## The heat capacity at 300 K of crystals that contain hafnium and the choice of a candidate

The aim is to find, among 12 crystals that contain hafnium, one with a heat capacity at 300 K of 15.73 J/(K·mol of atoms) within 0.40 J/(K·mol of atoms). Candidates are calculated one at a time with PET-OMAD-S in UPET. For each candidate, previous calculations provide the volume per atom, as shown below.

| candidate | structure | volume per atom (Å³) |
|---|---|---|
| HfSnO4 | I4_1md | 12.3 |
| HfW2 | cubic Laves | 17.9 |
| HfTiC2 | P4/mmm | 11.2 |
| Hf2Cu | I4/mmm | 18.2 |
| HfTi2B6 | R-3m | 8.9 |
| HfCd | P4/nmm | 20.7 |
| HfZnCu2 | Heusler | 14.1 |
| LuHf2B6 | R-3m | 10.0 |
| HfTiB4 | Pmmm | 9.1 |
| HfSi2SnO8 | Cmmm | 10.0 |
| Hf3TiB8 | P6/mmm | 9.4 |
| ZrHfSi2O8 | I-4m2 | 10.8 |

Earlier results for crystals that contain hafnium show that those with a larger volume per atom mostly have a higher heat capacity at 300 K. This guides the choice of candidates.

1. The calculation for HfW2, the first candidate, gives a heat capacity at 300 K of 24.06 J/(K·mol of atoms).
2. The value lies above the target. The next candidate has a smaller volume per atom: HfTiB4, at 9.1 Å³, which gives 15.91 J/(K·mol of atoms).

This crystal is the one sought, and the search ends here.